The strain along [100] under uniaxial stress at which the volume per atom of Ni3Cu3Sn2 (Pm) reaches 13.11 Å³, within 0.01 Å³, was determined by calculations with r2SCAN in the unnamed code. Calculations are restricted to the settings -2, -1, 0, +1 and +2 %, and no others can be run.

A value of 13.21 Å³ was obtained from the first run, at +1 %. The run so far gave a value that is too high, and stretching a crystal usually gives it more volume. This points towards -1 %, which was run next and gave 13.14 Å³. A linear estimate from the last two runs puts the target at about -1.9 %, so the nearest setting available, -2 %, was used next. It gave 13.11 Å³. The target is met at -2 %, where 13.11 Å³ was obtained. Three runs were needed in all.